The aim is to find which of 15 crystals of space group P-3m1 that contain nickel has a minimum optical phonon frequency of 120.3 cm⁻¹, within 3.0 cm⁻¹. The minimum optical phonon frequency is calculated for one candidate at a time with SevenNet-l3i5 in SevenNet.

Known values of mean atomic mass for all candidates are listed here.

| candidate | mean atomic mass (u) |
|---|---|
| Cr3NiAs4 | 64 |
| Co3Ni2Pd | 67 |
| Co3Ni2Ru | 66 |
| MnNiP2 | 44 |
| In2NiPdSn4 | 109 |
| MnNi9Pt2 | 81 |
| Ni2Ge3 | 67 |
| NiCu2PdSn4 | 96 |
| Ni2Pd | 75 |
| MnNiBi2 | 133 |
| Co3Ni2Ag | 67 |
| Al2Ni9Ge | 55 |
| ZnNiSn2 | 90 |
| NiRu5 | 94 |
| Al3Ni2Rh | 50 |

The candidates are crystals of space group P-3m1 that contain nickel. For such crystals of space group P-3m1 that contain nickel, earlier results link a higher mean atomic mass with a lower minimum optical phonon frequency in most cases. The choice relies on this link.

The first calculation, for NiRu5, yields a minimum optical phonon frequency of 29.6 cm⁻¹. Since the value is below the target, a crystal with a lower mean atomic mass is chosen next. This is MnNiP2 (44 u), which gives 126.4 cm⁻¹. Fitting a straight line to the last two points gives a target mean atomic mass near 47 u. Al3Ni2Rh, with 50 u, is the nearest candidate left and gives 106.2 cm⁻¹. Result of the search: no match. To meet the target of 120.3 cm⁻¹, the wanted crystal should have a mean atomic mass between 44 u and 50 u, judging from the computed values and the rule used to choose candidates. No untried candidate lies in this range. The best result was 126.4 cm⁻¹, for MnNiP2.